Crystals of space group P-43m that contain selenium: search for a given Young's modulus

We searched 11 crystals of space group P-43m that contain selenium for one with a Young's modulus of 54.2 GPa (within 3.0 GPa). Candidates were calculated one after another with PET-OMAD-S in UPET. Earlier calculations had given the volume per atom for every candidate, as shown in the following table.

| candidate | volume per atom (Å³) |
|---|---|
| Zn3HgSe4 | 23.842 |
| Cd3HgSe4 | 28.298 |
| Rb4TiSe4 | 35.369 |
| Be4Se3S | 16.176 |
| Zn4SeS3 | 19.969 |
| NbCu3Se4 | 21.803 |
| NaLi7Se4 | 18.699 |
| Cu3PSe4 | 20.021 |
| Zn4SeO3 | 13.944 |
| Na7LiSe4 | 25.019 |
| ZnBe3Se4 | 18.203 |

Among crystals of space group P-43m that contain selenium, a larger volume per atom had mostly gone with a lower Young's modulus in earlier results, and we chose candidates accordingly.

1. The search began with ZnBe3Se4. Its Young's modulus was 109.0 GPa.
2. Since the result was too high, we chose Cd3HgSe4, with a larger volume per atom (28.298 Å³). Its result was 40.7 GPa.
3. From a linear estimate through the last two results, the target lay near a volume per atom of 26.303 Å³. Of the candidates left, Na7LiSe4 came closest with 25.019 Å³. It gave 35.3 GPa.
4. The result of Na7LiSe4 moved away from the target despite its volume per atom, so the rule of thumb did not hold here. We continued. Since the result was too low, we chose NbCu3Se4, with a smaller volume per atom (21.803 Å³). Its result was 55.3 GPa.

The target was met by NbCu3Se4 at 55.3 GPa.